This section follows a search for the biaxial strain in the (0001) plane that gives Si7SnC8 (P3m1) a mean nearest-neighbour distance of 1.943 Å, within 0.001 Å, the mean nearest-neighbour distance being calculated with GFN1-xTB in tblite 0.8.0. The search is confined to the settings -1.6, -0.8, 0, +0.8 and +1.6 %, since these are the only ones at which a run can be made.

The first run, at 0 %, gives 1.937 Å.
It is known that stretching a crystal usually moves its atoms apart. With the current value too low, this fixes the side on which the search must continue, and the run with +1.6 % returned 1.945 Å.
The target is now bounded by the results at 0 % and +1.6 %. A run at +0.8 %, which lies between the two, gives 1.942 Å.
The result falls within the tolerance of the target, and the search is complete after three runs.